The question is which of 11 crystals that contain sulfur has a band gap of 1.376 eV, within 0.100 eV. The band gap is calculated with GLLB-SC in GPAW, one candidate at a time. The calculations start from structures relaxed earlier with PBEsol.

Already known for each candidate is the mean atomic mass, listed as follows.

```
candidate,mean atomic mass (u)
Ge2Bi2Te3SeS (Cm),117
CdSnS2 (P3m1),74
Mg5HgTe2Se3S (Cm),71
GeSeS (Pc),61
Cd6TeSe4S (Cm),96
RuSbS (P2_1/c),85
MgS (zinc blende),28
Zn4Te2SeS (Pm),78
Zn2Cd2SeS3 (Cm),66
ZnS (P6_3mc),49
ZnSnSeS (R3m),74
```

The choice is guided by earlier results for crystals that contain sulfur, in which the band gap is mostly smaller where the mean atomic mass is higher. The calculation for ZnS, taken first, yields 3.786 eV. Since the result is too high, RuSbS is taken next, with its higher mean atomic mass of 85 u. It gives 1.425 eV. With this value inside the tolerance, the search is complete after two runs.